### The elastic constant C44 of crystals of space group R3m: locating a match

The task: find, among 14 crystals of space group R3m, a crystal whose elastic constant C44 equals 52.1 GPa to within 3.0 GPa. PET-OMat-S calculations in UPET handle one candidate at a time. We start from the mean nearest-neighbour distance of the candidates, which earlier calculations provide and the following table shows.

| candidate | mean nearest-neighbour distance (Å) |
|---|---|
| Al4SbAs2P | 2.4733 |
| Al2NiAg | 2.5953 |
| MnCrCd2Pt2 | 2.7276 |
| HfCrSiC | 2.2126 |
| Si5Ge3Sn3C5 | 2.0917 |
| Ga7Sb2As2P3 | 2.4629 |
| Ga5B2N7 | 1.7878 |
| Al3Ga2AsP4 | 2.3911 |
| Zr2Ti2VN5 | 2.1694 |
| B4SbAsP2 | 2.0167 |
| MgMnTe2 | 2.7601 |
| MgAl4As4Se | 2.4850 |
| Al2Ga2PdGe | 2.5633 |
| V2NiPtSi2 | 2.3842 |

To choose candidates, we use a trend from earlier results: among crystals of space group R3m, a larger mean nearest-neighbour distance mostly comes with a lower elastic constant C44.

First we compute MgMnTe2 and find an elastic constant C44 of 9.9 GPa. We need a smaller mean nearest-neighbour distance and take MgAl4As4Se, with 2.4850 Å. It returns 26.1 GPa. A straight line through the last two results places the target at a mean nearest-neighbour distance of about 2.0435 Å. Among the remaining candidates, B4SbAsP2 comes nearest, with 2.0167 Å, and gives 103.9 GPa. Fitting a straight line to the last two results places the target at a mean nearest-neighbour distance of about 2.3285 Å. V2NiPtSi2, at 2.3842 Å, is the closest of those left, and its result is 52.5 GPa. With this the target 52.1 GPa is reached, and this crystal is our answer. The search uses four runs.